### Finding the strain along [001] under uniaxial stress that gives W4Mo3 (C2/m) the wanted volume per atom

For W4Mo3 (C2/m), I'm looking for the strain along [001] under uniaxial stress that gives a volume per atom of 15.961 Å³ ± 0.008 Å³, using PET-OMat-S in UPET. The settings we could run are -0.75, 0, +0.75 and +1.5 %. Nothing in between was computed.

Starting point 0 %, result 16.010 Å³. Stretching a crystal usually gives it more volume. Given that the value is too high, −0.75 % is the sensible next setting, and it gives 15.960 Å³. That meets the target of 15.961 Å³ within the tolerance. The search is finished.